The volume per atom of In2Cu2Te3S (C2) as a function of strain along [001] under uniaxial stress: locating the target

We want the strain along [001] under uniaxial stress at which the volume per atom of In2Cu2Te3S (C2) comes to 27.237 Å³, give or take 0.007 Å³, and we are finding it with PBEsol in VASP. For now, the set of settings we can run is limited to 0, +0.8, +1.6 and +2.4 %.

The first run, at 0 %, gives 27.144 Å³. So far the result is too low. Since stretching a crystal usually gives it more volume, we moved to +1.6 % next, and that gave 27.238 Å³.

That is within the tolerance, so the search ends here after two runs. For exactly 27.237 Å³, interpolation between the runs gives a setting of about +1.583 %.